We look for a mean nearest-neighbour distance of 1.5031 Å, within 0.0300 Å, among 9 crystals of space group Amm2, calculating one candidate at a time with vdW-DF in SIESTA.

Each candidate's mean atomic mass is already available:

\begin{tabular}{lr}
\hline
candidate & mean atomic mass (u) \\
\hline
RuWO5 & 52.1 \\
SrHf2SnO6 & 65.9 \\
WMoO5 & 51.4 \\
IrWO5 & 65.2 \\
Ag2Au2TeSe & 136.0 \\
CaHf2SnO6 & 61.2 \\
Hf2SnPbO6 & 77.9 \\
Na2Au2TeSe & 107.7 \\
AlB5N6 & 13.8 \\
\hline
\end{tabular}

Among crystals of space group Amm2, a higher mean atomic mass mostly goes with a larger mean nearest-neighbour distance, according to earlier results. This helps us choose. Starting with RuWO5, we get a mean nearest-neighbour distance of 1.9102 Å. To come down, we choose AlB5N6, whose mean atomic mass is lower, at 13.8 u. Its result is 1.4903 Å. This is the crystal we were looking for.